### Screening crystals of space group P-3m1 for a target elastic constant C11

The target is an elastic constant C11 of 172 GPa, within 20 GPa, among 10 crystals of space group P-3m1. The elastic constant C11 is obtained for one candidate at a time from MACE-MPA-0 calculations in MACE 0.3.16.

The table below gives, for each candidate, the volume per atom from earlier calculations.

| candidate | volume per atom (Å³) |
|---|---|
| Li2Mg2Pb2O5 | 12.29 |
| Ti4CN3 | 9.92 |
| NaAu3Se2 | 27.78 |
| BaMg2Sb2 | 32.69 |
| BaCu2GeO4 | 16.85 |
| VCuS2 | 14.48 |
| CdPb2Se3 | 27.77 |
| TiNb2CN2 | 10.60 |
| Ti2CN4 | 10.69 |
| W2MoO9 | 14.35 |

In earlier results for crystals of space group P-3m1, the volume per atom and the elastic constant C11 mostly move in opposite directions: a larger volume per atom goes with a lower elastic constant C11. This is used to select candidates. A first calculation for BaCu2GeO4 yields 44 GPa. As the value falls short of the target, the next candidate is chosen with a smaller volume per atom. This is Ti2CN4 (10.69 Å³), which yields 115 GPa. With the value too low, Ti4CN3 is chosen next for its smaller volume per atom of 9.92 Å³. Its result is 522 GPa. The result lies above the target. Moving to a larger volume per atom, the next candidate is TiNb2CN2, at 10.60 Å³, and it gives 463 GPa. After four runs, no crystal satisfying the criterion has been found. The results obtained and the rule that directed the search indicate a volume per atom in the range from 10.60 Å³ to 10.69 Å³ for the wanted crystal. No candidate that has not yet been tried lies in this range. The nearest value recorded is 115 GPa, for Ti2CN4.